Finding the biaxial strain in the (100) plane that gives Ti3NbO8 (Pmm2) a chosen mean nearest-neighbour distance

The biaxial strain in the (100) plane is varied until the mean nearest-neighbour distance of Ti3NbO8 (Pmm2) comes to 1.878 Å, within 0.001 Å. The runs use PBEsol in Quantum ESPRESSO. Runs can only be done at 0, +1.5, +3 and +4.5 %.

At 0 %, the first value is 1.868 Å. So far the result is too low. It is known that stretching a crystal usually moves its atoms apart. This points to +3 % as the next setting, which gives 1.887 Å. By a linear estimate from the last two runs, the target lies at about +1.6 %. The next run uses the nearest setting, +1.5 %, and gives 1.878 Å. This is within the tolerance, and the search ends after three runs.